**Y2O3 (P-3m1): setting the lattice parameter c by share of O replaced by N**

The question is which share of O replaced by N brings the lattice parameter c of Y2O3 (P-3m1) to 5.9008 Å, within 0.0008 Å. Calculations with PBE in VASP answer it. The set of possible settings is limited to 0, 5.56, 11.11 and 16.67 %.

The first run, at 16.67 %, gives 5.9298 Å. The first setting lay at the edge of the range. The resulting value was too high. The search could only continue in one direction. It continued with 5.56 %. The value there is 5.8985 Å.

Results at 5.56 % and 16.67 % enclose the target. The search moves to 11.11 %, which gives 5.9005 Å. The value falls inside the tolerance. The search took three runs in all. An interpolation between the runs places an exact 5.9008 Å at about 11.17 %.